# Pressure as a means of setting the lattice parameter b of HfO2 (Pnma)

Using VASP 6.6.1 at the PBE level, we search for the pressure at which the lattice parameter b of HfO2 (Pnma) equals 3.325 Å within 0.002 Å. In the present work, only the settings 0, 1.5, 3 and 4.5 GPa were accessible to calculation.

The search starts at 0 GPa and returns 3.331 Å. The current value is too high. As pressure usually shortens the lattice parameters, the appropriate next setting is 1.5 GPa, for which the calculation returned 3.321 Å. With the target of 3.325 Å falling between the results for 0 GPa and 1.5 GPa, and no further setting available between them, the search ends without a result inside the tolerance. The nearest value, 3.321 Å, is obtained for 1.5 GPa. By linear interpolation, the target would correspond to approximately 0.9 GPa.